## Determination of the pressure at which CoRuSi4 (P4/mmm) attains a prescribed lattice parameter c

For CoRuSi4 (P4/mmm), the pressure is sought at which the lattice parameter c amounts to 5.91 Å, with a tolerance of 0.01 Å. Calculations with PBE in Quantum ESPRESSO serve to find it. The settings open to calculation are restricted to 0, 4, 8, 12 and 16 GPa.

A first calculation is made at 12 GPa, giving 5.89 Å. Because the current result is too low and pressure usually shortens the lattice parameters, the search proceeds to 8 GPa. The value found there is 5.91 Å. The deviation from the target of 5.91 Å is within the tolerance, so the search stops here, after two runs in all.